We look for the pressure at which Zr3HfO8 (R-3m) has a minimum direct gap of 3.854 eV. A deviation of up to 0.005 eV is accepted. The calculations use PBE in CP2K 2026.2. The only settings that can be computed are 0, 2.5, 5 and 7.5 GPa.

A first calculation at 0 GPa yields 3.786 eV. The first run was made at a setting at one end of the range, and its value was too low, so only settings on one side remain. The next run therefore uses 2.5 GPa, which gives 3.822 eV.

A linear estimate from the last two runs puts the target near 4.7 GPa. The closest setting that can be used is 5 GPa. The run there gives 3.857 eV. This is within the tolerance of the target. The search stops here.